The mean nearest-neighbour distance of Si (diamond) was to be brought to 1.981 Å, within 0.040 Å, by choice of the share of Si replaced by C. The runs used LDA in SIESTA. The set of settings was fixed in advance at 0, 37.5, 62.5, 75 and 100 %, so runs could be made at these values only.

A first run at 100 % gave 1.540 Å.

After the first run at an extreme setting gave a value that was too low, the search was limited to settings on one side. The result for 62.5 % was 1.731 Å.

A linear estimate from the last two runs put the target at about 13 %. The run was made at 0 %, the nearest available, and gave 2.346 Å.

From the last two runs, a linear estimate pointed to about 37 %. At 37.5 %, the nearest setting available, the result was 1.980 Å.

The value lay within the tolerance, which ended the search.